# Choice of biaxial strain in the (001) plane for a target density of PbTe (NiAs type)

Target: a density of 8.32 g/cm³ for PbTe (NiAs type), within 0.02 g/cm³. The biaxial strain in the (001) plane is varied, and each run is calculated with r2SCAN in GPAW. Results can be obtained for -4.5, -3, -1.5 and 0 %, but not for intermediate or other settings.

Starting at 0 %, the result is 7.89 g/cm³. The value so far is too low. Since stretching a crystal usually lowers its density, the next setting is -3 %, which gives 8.17 g/cm³. Fitting a straight line to the last two runs puts the target near -4.6 %. At -4.5 %, the nearest available setting, the result is 8.32 g/cm³. This lies within the tolerance, and the search is complete.